The task is to find, among 8 crystals that contain europium, one with a net spin moment per atom of 0.39 μB, give or take 0.01 μB. Each candidate is calculated in turn with LDA in the unnamed code.

Each candidate's volume per atom is already known from past calculations. The table gathers them in one place.

| candidate | structure | volume per atom (Å³) |
|---|---|---|
| EuTi2PbO6 | I-42m | 11.47 |
| SrEuTi2O6 | I-42m | 11.30 |
| EuTiO3 | I4/mcm | 11.21 |
| EuRu4P12 | Im-3 | 14.90 |
| SrEuCuO4 | I4mm | 11.94 |
| BaEuTi2O6 | I-42m | 11.73 |
| EuMg2Cu9 | P6_3/mmc | 13.68 |
| CaEuTi2O6 | I-42m | 10.96 |

Earlier results for crystals that contain europium show a pattern. Those with a larger volume per atom mostly have a smaller net spin moment per atom. That helps steer the search.

The first candidate is SrEuCuO4. Its net spin moment per atom comes out at 0.87 μB.

This is above the target. A candidate with a larger volume per atom should help, and EuRu4P12 has one, at 14.90 Å³. Its result is 0.39 μB.

That result is close enough to the target of 0.39 μB. The search ends with this crystal.